Finding a crystal with a set lattice thermal conductivity at 300 K among crystals of three elements

We are looking among 9 crystals of three elements for one with a lattice thermal conductivity at 300 K of 16.68 W/(m K), to within 2.00 W/(m K). Each candidate is calculated separately with PET-OMat-S in UPET.

For every candidate we already know the mean atomic mass. It is listed below.

```
candidate  structure  mean atomic mass (u)
TiSi2C3         P3m1                  23.3
Cd2SnO4         Imma                  58.2
MgGeO3           R-3                  29.0
In3AsP2        P-4m2                  80.2
ZnSnAs2        P-4m2                  83.5
Al3InSb4        Amm2                  85.4
RbBiSe2         R-3m                 113.1
MgSiN2          R-3m                  20.1
Ba2PI           R-3m                 108.1
```

For crystals of three elements, earlier results show a lattice thermal conductivity at 300 K that is mostly lower where the mean atomic mass is higher. We let this guide which candidate to try. We start with TiSi2C3, which gives 102.59 W/(m K). To bring the value down we choose a higher mean atomic mass: RbBiSe2 has 113.1 u and gives 1.16 W/(m K). From the two latest results, a straight line gives a mean atomic mass of roughly 99.4 u. Among those left, Ba2PI is nearest with 108.1 u, and its result is 1.27 W/(m K). To bring the value up we choose a lower mean atomic mass: Al3InSb4 has 85.4 u and gives 15.06 W/(m K). This is within the tolerance, so the search ends with this crystal after four runs.